This section seeks, among 11 crystals that contain lanthanum, one whose electronic permittivity is 5.16 within 0.10. Each candidate is calculated in turn with PBEsol in VASP. The table below lists the band gap of each candidate, taken from earlier calculations.

| candidate | structure | band gap (eV) |
|---|---|---|
| KLaTi2O6 | I-42m | 1.95 |
| SrLaTiAlO6 | F-43m | 2.86 |
| LaMg2Te3F | P-6m2 | 1.39 |
| LaLuO3 | P6_3/mmc | 3.11 |
| LaAlO3 | cubic perovskite | 3.43 |
| LaScAl2O6 | R32 | 3.76 |
| BaLaPbPO6 | F-43m | 2.79 |
| CsLaMoO5 | P4/nmm | 3.06 |
| LiLa2TaO6 | P2_1/c | 3.90 |
| Cs2LiLaCl6 | Fm-3m | 4.83 |
| LaScO3 | P6_3/mmc | 3.23 |

For crystals that contain lanthanum, earlier results indicate that a larger band gap usually comes with a lower electronic permittivity. The search uses this as a guide. The first candidate is LaMg2Te3F, with an electronic permittivity of 8.72. Too high a result points to a larger band gap, and LaAlO3, at 3.43 eV, is calculated next, yielding 4.84. The last two results, joined by a straight line, point to a band gap of about 3.26 eV. With 3.23 eV, LaScO3 comes closest of the remaining candidates. Its result is 4.49. With LaScO3, the result departs from the target rather than approaching it, so band gap does not account for everything. The search proceeds. Next comes SrLaTiAlO6, chosen for its smaller band gap of 2.86 eV because the last result was too low, and it yields 5.23. This crystal is therefore the one that was sought.